The question was which of 14 sheets that contain molybdenum had an electron affinity of 4.423 eV, within 0.030 eV. The electron affinity was calculated for one candidate at a time with LDA in SIESTA 5.4.2. The mean nearest-neighbour distance of each candidate was already known from earlier calculations and is listed below.

| candidate | form | mean nearest-neighbour distance (Å) |
|---|---|---|
| WMoS4 | 2 layers | 2.39 |
| W2MoTe6 | single layer | 2.72 |
| WMoSe2S2 | single layer | 2.43 |
| MoTe2 | single layer | 2.72 |
| NbReMo2S8 | single layer | 2.38 |
| Mo2Se3S | 2 layers | 2.46 |
| W2MoSe6 | single layer | 2.53 |
| MoTe4Br | 2 layers | 2.77 |
| MoSe2 | parallel, Se over Se | 2.53 |
| Mo2SeS3 | 2 layers | 2.41 |
| WMoTe4 | 2 layers | 2.72 |
| MoS2 | 4 layers | 2.39 |
| ZrMo2O8 | single layer | 1.78 |
| WMoSe4 | single layer | 2.53 |

For sheets that contain molybdenum, a larger mean nearest-neighbour distance had mostly coincided with a smaller electron affinity in earlier results, so candidates were selected with this in mind.

1. The calculation for ZrMo2O8, the first candidate, gave 5.818 eV.
2. This was too high, so a crystal with a larger mean nearest-neighbour distance was tried next: Mo2Se3S, with a mean nearest-neighbour distance of 2.46 Å. It gave 4.136 eV.
3. A straight line through the last two results placed the target at a mean nearest-neighbour distance of about 2.34 Å. Of the remaining candidates, NbReMo2S8 came nearest, with 2.38 Å, and gave 4.447 eV.

This crystal therefore matched the target of 4.423 eV, and the search was complete after three runs.